For NiCu (R-3m), we search for the pressure that yields a maximum zone-centre phonon frequency without LO shift of 297.5 cm⁻¹, allowing a deviation of 0.8 cm⁻¹. Each trial is a calculation with EAM in LAMMPS 22 Jul 2025. Runs can be made at 0, 1.5, 3 and 4.5 GPa, but not at values in between or beyond these.

The first run, at 0 GPa, gives 286.6 cm⁻¹.

With the first setting at the end of the range giving a value that is too low, there is only one direction left in which to look. The search therefore continues with 1.5 GPa, which yields 292.2 cm⁻¹.

The linear estimate based on the two most recent runs is about 2.9 GPa. Since 3 GPa is the nearest setting available, we calculate there and find 297.4 cm⁻¹.

Since this is within the tolerance, no further runs are needed, and the search ends after three runs.